The aim is to find the pressure at which the volume per atom of Ca2FeMoSi2 (P-4m2) comes to 18.830 Å³, within 0.080 Å³, using PBEsol calculations in GPAW. The accessible settings are limited to 0, 1.5, 3 and 6 GPa, and no intermediate values can be run.

Starting at 0 GPa, the result is 19.518 Å³. It is known that pressure lowers the volume per atom. With the current value too high, the search moves to 1.5 GPa, and the run returns 19.060 Å³. Right direction, but not far enough yet. At 3 GPa, further along, the result is 18.682 Å³. None of the available settings gives a result within the tolerance. The target of 18.830 Å³ falls between the results of the neighbouring settings 1.5 GPa and 3 GPa. 3 GPa is the closer of the two, with 18.682 Å³, and a straight line between both results meets the target at about 2.4 GPa.